## Screening crystals that contain cadmium for a target maximum atomic spin moment

The target is a maximum atomic spin moment of 3.956 μB within 0.100 μB. Candidates are 11 crystals that contain cadmium, calculated successively with PBE in Quantum ESPRESSO 7.5. Each candidate's mean nearest-neighbour distance, taken from earlier calculations, is listed in the table.

| candidate | mean nearest-neighbour distance (Å) |
|---|---|
| MnCdO2 (P4/mmm) | 2.320 |
| MnCdS2 (Pmn2_1) | 2.454 |
| MnCd3O4 (P4/mmm) | 2.351 |
| CdNiS2 (P3m1) | 2.325 |
| CrCd2O4 (I4/mmm) | 2.003 |
| MnCdSe2 (P-3m1) | 2.774 |
| CdFeO2 (Pmmm) | 2.292 |
| MnCdS2 (I-42d) | 2.433 |
| ZnCdFeNi (Pmm2) | 2.628 |
| MnCdS2 (P-3m1) | 2.651 |
| MnCd4S5 (P3m1) | 2.523 |

Among crystals that contain cadmium, a larger mean nearest-neighbour distance has mostly gone with a larger maximum atomic spin moment in earlier results, and this guides the search.

For CrCd2O4, the first candidate, the maximum atomic spin moment is 1.532 μB. Since the value lies below the target, we turn to MnCdS2 (I-42d), whose mean nearest-neighbour distance is larger at 2.433 Å. It gives 3.933 μB. This is the crystal sought, found after two runs.